The task: find one of 8 crystals that contain gallium whose formation energy is −0.4046 eV/atom, within 0.0200 eV/atom. We calculate candidates one by one with revPBE+D3(BJ) in GPAW.

Earlier calculations give the mean nearest-neighbour distance of each candidate. The table lists them.

```
candidate,structure,mean nearest-neighbour distance (Å)
Ga2PN,P3m1,2.090
Ga2TeSe,R3m,2.510
Ga2AsN,P3m1,2.116
GaInSe2,R3m,2.564
Ga2SeS,P-6m2,2.412
Ga2SbN,P3m1,2.170
Ga2AsP,Pmn2_1,2.388
Ga4SeS3,P3m1,2.384
```

For crystals that contain gallium, earlier results link the two properties: when the mean nearest-neighbour distance is larger, the formation energy is mostly lower. We choose candidates with this in mind.

Ga2SbN goes first. It gives 0.2018 eV/atom.

We need a lower value, so we move to a larger mean nearest-neighbour distance. Ga2TeSe has 2.510 Å and gives −0.4016 eV/atom.

This crystal fits the target of −0.4046 eV/atom. We end the search here.